Which of the films that contain silicon has the wanted ionisation energy

The task was to find a crystal with an ionisation energy of 4.876 eV, within 0.200 eV, among 13 films that contain silicon. Calculations used PBEsol in ABINIT 10.8.3, one crystal after another.

Earlier calculations gave the band gap of each candidate. The table lists them.

```
candidate,crystal structure,film,band gap (eV)
Ge2SiN4(010),P2_1/m,7.6 Å,0.96
Si2SO3(0001),–,"7 Å, S at the surface",2.85
TiSiN2O(010),Cc,5.8 Å,1.97
Si3N4(0001),P6_3/m,7.3 Å,1.91
Y2Si2O7(010),P2_1/c,10.8 Å,4.21
LiSi2N3(110),Cmc2_1,9.2 Å,3.65
SiGeO4(001),P2_1,14.1 Å,2.90
TiSiC2(10-10),P6_3mc,11.2 Å,0.54
Si2SeO3(0001),–,"7 Å, Se at the surface",2.32
ZrSiC2(11-20),P3m1,6.6 Å,0.23
Si5Sn(010),Imm2,"5.9 Å, H-capped",1.04
SiO2(110),C222_1,4.4 Å,5.50
Si5C(100),Imm2,3.5 Å,0.84
```

Among films that contain silicon, a larger band gap had mostly gone with a higher ionisation energy in earlier results. We used this to choose.

First came Si3N4(0001). Its ionisation energy was 5.817 eV. That was too high. So a crystal with a smaller band gap came next: Si5C(100), with 0.84 eV. It gave 5.219 eV. We drew a straight line through the last two results. It reached the target at a band gap of about 0.23 eV. The closest remaining candidate was ZrSiC2(11-20) (0.23 eV). It gave 3.939 eV. A linear estimate placed the target at a band gap of about 0.68 eV. Among the remaining crystals, TiSiC2(10-10) was closest at 0.54 eV. It came out at 4.926 eV. This crystal met the target of 4.876 eV. The search ended.